### Finding the biaxial strain in the (11-20) plane that gives CaClF (P6_3/mmc) the density we want

Which biaxial strain in the (11-20) plane gives CaClF (P6_3/mmc) a density of 2.977 g/cm³, to within 0.007 g/cm³? We find out by calculating with PET-OMAD-S in UPET. Here the calculations cover -1, 0, +1 and +2 % and no other settings.

The first run, at −1 %, gives 2.990 g/cm³. Right now we are too high. Here the physics helps: stretching a crystal usually lowers its density. That points us to 0 %, which gives 2.955 g/cm³. The results for the neighbouring settings −1 % and 0 % straddle 2.977 g/cm³, but neither comes within the tolerance. −1 % is the closer of the two and gives 2.990 g/cm³. Joining the two results with a straight line, we reach 2.977 g/cm³ at about −0.6 %.